How biaxial strain in the (0001) plane controls the minimum direct gap of ScInO3 (R3c)

At what biaxial strain in the (0001) plane does the minimum direct gap of ScInO3 (R3c) reach 2.75 eV, within 0.01 eV? Calculations with LDA in VASP answer this. Each crystal structure was first relaxed with PBEsol, then used in these calculations. Each run must use one of the listed settings. These are -2, -1, 0, +1 and +2 %.

First try: 0 %. This gives 2.81 eV. The result is too high. One run says nothing about direction. So +2 % is tried. The result is 2.67 eV. Draw a straight line through the last two results. It hits the target at about +0.9 %. We run the nearest setting, +1 %, and get 2.75 eV. The result matches 2.75 eV within the tolerance. We stop here.